We search 14 crystals that contain lutetium for a crystal whose mean nearest-neighbour distance is 2.53 Å to within 0.04 Å. Each candidate is calculated separately with optB88-vdW, using CP2K. For all candidates, the mean atomic mass is known in advance:

| candidate | structure | mean atomic mass (u) |
|---|---|---|
| LuGaN2 | R-3m | 68.18 |
| CaLuScTe2Se2 | P2/m | 96.16 |
| LuNi2Si2 | I4/mmm | 69.71 |
| Lu2O3 | R3m | 79.59 |
| CsLuS2 | R-3m | 93.00 |
| LuOs2Si2 | I4/mmm | 122.32 |
| LuPbAsI2 | P-6m2 | 142.18 |
| LuBi | rock salt | 191.97 |
| Lu3InN | Pm-3m | 130.75 |
| Lu2Si2O7 | C2/m | 47.10 |
| LuH2 | fluorite | 59.00 |
| LaLuNb2S8 | I-4 | 63.01 |
| CsLuCdTe3 | Cmcm | 133.85 |
| Lu2YN3 | Immm | 80.14 |

Earlier results for crystals that contain lutetium show that those with a higher mean atomic mass mostly have a larger mean nearest-neighbour distance, and we use this to guide the choice.

We start with Lu2Si2O7, which gives 1.74 Å.

The result is too low. Going to a higher mean atomic mass leads us to LuOs2Si2 (mean atomic mass 122.32 u), with a result of 2.55 Å.

This crystal meets the target within the tolerance, and no further candidates need to be checked.